Screening of point defects in crystals that contain zinc for a prescribed maximum gap near the Fermi level

Using Quantum ESPRESSO and PBEsol, the maximum gap near the Fermi level is calculated for candidates from a set of 11 point defects in crystals that contain zinc, one at a time, until a value within 0.100 eV of 1.079 eV is found. The change in volume per atom of each candidate, known from earlier calculations, is listed below.

```
candidate  crystal structure                      defect  change in volume (%)
ScZnInO4                 R3m                      25% Li                -0.261
ZnWO4                  F-43m                       25% V                -1.921
La2TiZnO6                R-3  Hf-doped, cell of 30 atoms                 0.202
MgZn2CdO4                 Pm                    12.5% In                 2.375
TiZnO3                   R3c                    12.5% Al                -0.797
ZnHgS2                  P3m1  In-doped, cell of 32 atoms                 0.434
Sr2ZnN2               I4/mmm  Ag-doped, cell of 25 atoms                 0.216
MgZnSi2O6                 R3  Sb-doped, cell of 40 atoms                 6.802
Mg4ZnO5                 C2/m                      25% Li                -1.820
MgZn7O8                 P3m1  In-doped, cell of 48 atoms                 1.713
ZnS                   P6_3mc  As-doped, cell of 48 atoms                 0.628
```

Earlier results for point defects in crystals that contain zinc show that those with a larger change in volume per atom mostly have a smaller maximum gap near the Fermi level. This guides the choice of candidates.

Candidate 1: Hf-doped La2TiZnO6. Calculated maximum gap near the Fermi level: 3.032 eV. Since the value exceeds the target, the search moves to a larger change in volume per atom. In-doped MgZn7O8, at 1.713 %, gives 0.436 eV. Joining the last two results by a straight line gives a change in volume per atom of about 1.339 % for the target. The closest candidate left is As-doped ZnS, at 0.628 %, which yields 1.620 eV. The search ends here without a candidate. According to the rule that guided it and the values computed so far, the wanted crystal would have a change in volume per atom from 0.628 % to 1.713 %, and none of the candidates not yet computed lies in that interval. Of the crystals computed, As-doped ZnS came closest, at 1.620 eV.